We search 9 iridium-doped crystals for one with a maximum gap near the Fermi level of 0.6 eV, give or take 0.1 eV, running PBEsol in VASP 6.6.1 for one candidate at a time. For each candidate, the change in volume per atom is already known from earlier calculations. The table collects these values.

| candidate | crystal structure | defect | change in volume (%) |
|---|---|---|---|
| LuScTa2O8 | P2 | Ir-doped, cell of 24 atoms | −0.5 |
| MgTa2O6 | P4_2/mnm | Ir-doped, cell of 36 atoms | −0.6 |
| TaRuSb | half-Heusler | Ir-doped, cell of 24 atoms | 0.3 |
| ZrPtGe | half-Heusler | Ir-doped, cell of 24 atoms | 0.0 |
| LuYTa2O8 | C2 | Ir-doped, cell of 24 atoms | 0.0 |
| OsAs2 | Pnnm | Ir-doped, +0.5% biaxial strain in the (010) plane, cell of 24 atoms | 0.0 |
| MgNb2O6 | P-42_1m | Ir-doped, cell of 36 atoms | −0.6 |
| PtN2 | Pa-3 | Ir-doped, cell of 24 atoms | 0.2 |
| RuAs2 | Pnnm | Ir-doped, cell of 24 atoms | 0.4 |

Earlier results for iridium-doped crystals show that those with a larger change in volume per atom mostly have a smaller maximum gap near the Fermi level. This guides the choice of candidates.

We start with Ir-doped LuYTa2O8 and get 1.5 eV.

Too high. We pick Ir-doped RuAs2 with a larger change in volume per atom of 0.4 % and obtain 0.4 eV.

A straight line through the last two results puts the target at a change in volume per atom of about 0.3 %. Of the candidates left, Ir-doped TaRuSb comes nearest (0.3 %) and gives 0.6 eV.

This is the crystal we want, and the search ends.